The aim of this part of the work was to locate the pressure for which the change in volume per atom of Zn3Al2Pd3 (Pmm2) equals −2.2 % within a tolerance of 0.3 %. The calculations were carried out with PET-OMat-S in UPET 0.3.1. Since runs are possible only at 3, 6, 9 and 12 GPa, the answer is restricted to these values.

At 9 GPa, the initial run gives −6.3 %. The result lies below the target. Because one run alone does not indicate the direction of change, we carried out a second calculation at 12 GPa, which yields −7.9 %. The straight line defined by the last two results crosses the target at approximately 1.3 GPa, so the next run was made at 3 GPa, the nearest available setting. It yields −2.4 %. The result is thus within the tolerance, and the search concluded after three runs in total.

The runs described above are summarized in the following table in the sequence in which they were made.

| pressure (GPa) | change in volume (%) |
|---|---|
| 9 | −6.3 |
| 12 | −7.9 |
| 3 | −2.4 |